**Identifying, among crystals of four elements, a crystal with the required minimum direct gap**

Which of 12 crystals of four elements attains a minimum direct gap of 0.7 eV, within a tolerance of 0.1 eV? Candidates are calculated in turn, at the LDA level in VASP.

Previous calculations provide the volume per atom for all of the candidates. These values are given below.

```
candidate	structure	volume per atom (Å³)
Mg2ZnCdO4	P4/mmm	10.3
BaCdPF	P4/nmm	20.8
Al2InBP4	R3m	19.0
AlGaAu2O4	R-3m	11.2
InBAsN	P-6m2	17.8
Li2TaNbO6	P4/mmm	11.9
ScGaIn2N4	R-3m	11.2
Mg2HfPbO6	Amm2	14.2
MgZnSn2O6	R3	11.1
Cs4VTlP4	I222	32.3
Ba3SrTa2O9	P-3m1	15.0
LiYS2O8	Amm2	11.2
```

In earlier results for crystals of four elements, the volumes per atom and minimum direct gaps have mostly moved in opposite directions, a larger volume per atom usually meaning a smaller minimum direct gap. The selection follows this pattern. The first candidate is Mg2ZnCdO4, whose minimum direct gap comes out at 2.5 eV. The next candidate, InBAsN, has a larger volume per atom, namely 17.8 Å³, since the last result was too high. Its value is 0.7 eV. This is the crystal that was looked for, and no further candidates need be examined.